The target is a band gap of 0.30 eV for GeSeS (P3m1), with a tolerance of 0.05 eV. The setting varied is share of Ge replaced by Sn, and each point is calculated with r2SCAN+D3(BJ)-ATM in the unnamed plane-wave code. Runs are restricted to 0, 33.3, 66.7 and 100 %, with no intermediate settings possible.

At 66.7 %, the first calculation yields 0.93 eV.

The value is above the target. To see the direction of change, the next run is at 33.3 %, which gives 0.64 eV.

The last step helped but fell short. The run at 0 %, further along, gives 0.33 eV.

This is within the tolerance, so the search ends after three runs.

All runs described above are listed below in the order they were made.

```
share replaced (%),band gap (eV)
66.7,0.93
33.3,0.64
0,0.33
```